Which share of Nb replaced by Ta gives the formation energy we want for HfNb5N6 (C2/m)

This search looks for the share of Nb replaced by Ta at which the formation energy of HfNb5N6 (C2/m) hits -1.22 eV/atom to within 0.01 eV/atom, using PBE as implemented in SIESTA. Calculations can be done at 0, 40, 60, 80 and 100 %, and at no other setting.

Our first setting is 60 %. It gives -1.28 eV/atom. We are below the target and do not yet know which way to move. So the next run is at 0 %, which gives -1.34 eV/atom. We moved in the wrong direction. The next run is at 80 %, on the other side, and gives -1.26 eV/atom. The last step went the right way but not far enough, so we go further, to 100 %. It gives -1.23 eV/atom. That is within the tolerance, so the search ends here.